## Tuning the strain normal to the plane of AlCuS2 (I-42d) by biaxial strain in the (110) plane

Objective: find the biaxial strain in the (110) plane at which the strain normal to the plane of AlCuS2 (I-42d) reaches −1.99 % within 0.20 %. Each run is an HSE06 calculation in the unnamed plane-wave code. Runs are available only at the following settings: -3, -1.5, +1.5 and +3 %.

The first run is made at −1.5 % and gives 1.21 %. Because a crystal that is stretched in a plane usually gets thinner across it, and the value obtained so far is too high, the search moves to +1.5 %. This run gives −1.10 %. A straight line through the two most recent results crosses the target at approximately +2.7 %. Calculated at +3 %: −2.09 %. The search is terminated: the tolerance is satisfied after three runs.